# Screening crystals that contain selenium by density

Among 12 crystals that contain selenium, we look for one with a density of 6.2 g/cm³ within 0.1 g/cm³, calculating the density with LDA in CP2K for one candidate at a time. Each candidate comes with a known mean atomic mass, collected in the table below.

| candidate | structure | mean atomic mass (u) |
|---|---|---|
| CaZnSeS | R3m | 54 |
| Cd4SeS3 | P3m1 | 78 |
| Al2Ge2Se5 | P-3m1 | 66 |
| Sc4SbAs3Te4Se8 | R3m | 83 |
| ZrSnSe4 | P3m1 | 88 |
| Mn2BiSbSe4I2 | Cm | 101 |
| NiSe | NiAs type | 69 |
| Cd2SeS | Amm2 | 84 |
| Zn5Se4S | R3m | 67 |
| Mg4Te2SeS | Amm2 | 58 |
| TiMoTeSe2S | Pm | 77 |
| GaInTeSe | Pm | 98 |

Earlier results establish a rule that holds for crystals that contain selenium: the mean atomic mass and the density mostly rise together. This rule steers the search.

1. Our first calculation, for Cd4SeS3, gives a density of 5.2 g/cm³.
2. We continue with Cd2SeS, whose mean atomic mass is higher at 84 u, because the last result is too low. This yields 6.3 g/cm³.

This crystal is the one the search looks for, so it ends here.